Mean nearest-neighbour distance among crystals of space group Cm

The task is to find, among 10 crystals of space group Cm, one with a mean nearest-neighbour distance of 1.886 Å, within 0.040 Å. Candidates are calculated one by one with PBEsol in VASP.

The mean atomic mass is known for all of them. It is listed below.

```
candidate,mean atomic mass (u)
ScB3N4,16.7
TaNb2Al7Cu,56.3
GeSnSe2,87.3
AlGa7Sb3As5,78.4
Si3GeC2,30.2
BiAs3Te3,116.6
AlB5As3N3,29.0
AlB3As2N2,29.7
In2B4P3N3,34.0
Cd4HgTe2Se3,114.2
```

The choice rests on earlier results for crystals of space group Cm. In these, the mean atomic mass and the mean nearest-neighbour distance mostly rise together. First candidate: Cd4HgTe2Se3, giving 2.676 Å. Since the result is too high, the next candidate has a lower mean atomic mass. This is TaNb2Al7Cu, with 56.3 u. Its result: 2.667 Å. The result is above the target. So the next pick is AlB5As3N3, with a lower mean atomic mass of 29.0 u. It gives 1.726 Å. The last two results define a straight line. It meets the target near a mean atomic mass of 33.6 u. Closest left: In2B4P3N3, at 34.0 u, giving 1.774 Å. The search ends without a match. The results so far and the search rule place the wanted mean atomic mass between 34.0 u and 56.3 u. No untried candidate has a mean atomic mass in that range. The closest result was that of In2B4P3N3, at 1.774 Å.